The band gap of KNiF3 (cubic perovskite) should come to 3.726 eV, within 1.000 eV. Runs with PBEsol in GPAW 26.7.0 search for the share of Ni replaced by Mg that gives it. The only available settings are 0, 25, 50, 75 and 100 %.

At 25 %, the first run gives 0.432 eV.

This is below the target. With a single run the direction is unclear, so 50 % is tried next: 0.842 eV.

The last step went the right way but not far enough, so the next run goes further, to 75 %: 1.768 eV.

Still short of the target, the search goes further to 100 %: 7.104 eV.

The search ends without a match. Of 75 % and 100 %, whose results enclose the target 3.726 eV, 75 % is closer with 1.768 eV, but still outside tolerance. A linear estimate places the target at about 84 %.